A lattice parameter a of 3.826 Å, within 0.020 Å, was sought among 10 crystals of space group P-4m2 that contain sulfur by calculating one candidate at a time with LDA in CP2K. The mean atomic mass of each candidate is already known and is listed below.

| candidate | mean atomic mass (u) |
|---|---|
| SiSnS4 | 46 |
| Pb2SO | 116 |
| Cd2TeS | 96 |
| InAgS2 | 72 |
| CdZnS2 | 60 |
| HgPbS2 | 118 |
| Hg2TeS | 140 |
| Zn2TeS | 73 |
| Zn6Te4SeS | 84 |
| CuInS2 | 61 |

Earlier results for crystals of space group P-4m2 that contain sulfur show that those with a higher mean atomic mass mostly have a larger lattice parameter a. This relation was used to guide the choice of candidates. The first candidate is Pb2SO, whose lattice parameter a was calculated as 4.522 Å. This result is too high, so a candidate with a lower mean atomic mass was taken next: CdZnS2, with a mean atomic mass of 60 u. It gave 3.897 Å. As the value exceeded the target, SiSnS4, whose mean atomic mass is lower at 46 u, was calculated next and gave 3.494 Å. A mean atomic mass between 46 u and 60 u was indicated for the wanted crystal by the results obtained so far and by the rule that guided the search. No remaining candidate has a mean atomic mass within that range, and the search was concluded with no crystal found after three runs. The closest value among the crystals examined was 3.897 Å, for CdZnS2.